## Searching crystals that contain lanthanum for a target maximum zone-centre phonon frequency without LO shift

We are looking for a crystal among 15 crystals that contain lanthanum whose maximum zone-centre phonon frequency without LO shift is 481 cm⁻¹, give or take 20 cm⁻¹. Each candidate is calculated separately with PET-MAD-S 1.6 in UPET. Before starting, here is the mean atomic mass of every candidate, taken as known.

| candidate | structure | mean atomic mass (u) |
|---|---|---|
| LiLaSi3 | I4mm | 46.02 |
| LaPt2GeSn | Pmm2 | 144.08 |
| LaYNi2S6 | P4/mmm | 53.76 |
| La2InAu2Ge | P3m1 | 143.20 |
| La2ZnP2Te | P-6m2 | 88.79 |
| LaYSb2 | P4/mmm | 117.83 |
| LaAsS3 | P2_1/m | 62.00 |
| LaBr3 | P6_3/m | 94.66 |
| LaPb2PS6 | C2/m | 77.66 |
| La5Sb3 | P6_3/mcm | 132.48 |
| LaSc2F9 | Cmmm | 33.32 |
| La3Pt3As4 | I-43d | 130.17 |
| LaCuPCl | R3m | 67.22 |
| Cs2LaTlCl6 | Fm-3m | 82.18 |
| LaScAlN3 | P3m1 | 42.14 |

For crystals that contain lanthanum, earlier results suggest that the mean atomic mass and the maximum zone-centre phonon frequency without LO shift move in opposite directions: a higher mean atomic mass mostly means a lower maximum zone-centre phonon frequency without LO shift. The choice of candidate follows this rule.

1. Our first candidate, La5Sb3, gives a maximum zone-centre phonon frequency without LO shift of 131 cm⁻¹.
2. Too low. We pick LaYNi2S6, whose mean atomic mass is lower at 53.76 u, and obtain 431 cm⁻¹.
3. A straight line through the last two results puts the target at a mean atomic mass of about 40.64 u. Among the remaining candidates, LaScAlN3 comes nearest (42.14 u), and it gives 636 cm⁻¹.
4. Fitting a straight line to the last two results gives a mean atomic mass of about 50.93 u. The best match left is LiLaSi3 (46.02 u), which comes out at 476 cm⁻¹.

This crystal meets the target of 481 cm⁻¹ within the tolerance, so we stop after four runs.